The target is a band gap of 1.808 eV for GaCuS2 (R-3m), with a tolerance of 0.050 eV. Runs with HSE06 in the unnamed plane-wave code are made at different values of the share of Ga replaced by Al until it is met. Runs can be carried out at 0, 33.3, 66.7 and 100 %, and at no other setting.

A first run at 100 % gives 2.547 eV. The first run used an extreme setting, and its value was too high. Only settings on one side therefore remain. The next run uses 66.7 %. It gives 2.131 eV. The last two runs define a straight line that meets the target at roughly 41 %. The setting 33.3 % lies closest to this. It gives 1.825 eV. This lies within the tolerance of the target, and the search ends.